This section looks for the biaxial strain in the (001) plane that brings the in-plane stress of SnSiO4 (Cmmm) to 2.920 GPa within 0.600 GPa. Each run is a SevenNet-0+D3(BJ) calculation in SevenNet. The available settings are -1.5, -0.75, +0.75 and +1.5 %. Nothing in between can be computed.

The first setting is +1.5 %, which gives 5.854 GPa.

A value that is too high has to be corrected, and because more stretching needs more tensile stress, the correction means going to -0.75 %. That run gives -3.071 GPa.

Fitting a straight line to the last two points gives about +0.76 %. The closest setting we can use is +0.75 %, with a result of 2.987 GPa.

The result lies within the tolerance, which completes the search.

The table below lists every run described above, in the order in which it was made.

| strain (%) | in-plane stress (GPa) |
|---|---|
| 1.5 | 5.854 |
| -0.75 | -3.071 |
| 0.75 | 2.987 |